The biaxial strain in the (100) plane at which CdSiAs2 (I-42d) reaches the density I was after

My question here is simple: what biaxial strain in the (100) plane brings the density of CdSiAs2 (I-42d) to 5.01 g/cm³, give or take 0.01 g/cm³? To find out, I ran PBEsol calculations in the unnamed code. Only the following settings could be computed: -1, 0, +1 and +2 %.

My first run, at 0 %, gives 5.10 g/cm³.
So far the value was too high. It is well established that stretching a crystal usually lowers its density, so the next setting to try was +1 %, and it gave 5.05 g/cm³.
By a straight line through the last two points, the target should lie around +1.8 %. At +2 %, the nearest setting, the result is 5.00 g/cm³.
That result lies within the tolerance, so three runs were all it took.